## Finding the pressure that gives WSeS (R3m) the right mean nearest-neighbour distance

The question is which pressure gives WSeS (R3m) a mean nearest-neighbour distance of 2.455 Å, within a tolerance of 0.001 Å. Each step is a calculation with GFN1-xTB, carried out in tblite 0.8.0. Runs are available at 0, 1, 2 and 3 GPa and at no other settings.

A first calculation at 2 GPa yields 2.449 Å. So far the result is too low. Physics offers a guide here: pressure usually brings the atoms closer together. Following that hint, the next run uses 1 GPa and yields 2.452 Å. A straight line through the last two runs reaches the target at about 0.0 GPa. The nearest available setting is 0 GPa, which gives 2.455 Å. That falls inside the tolerance, which brings the search to a close.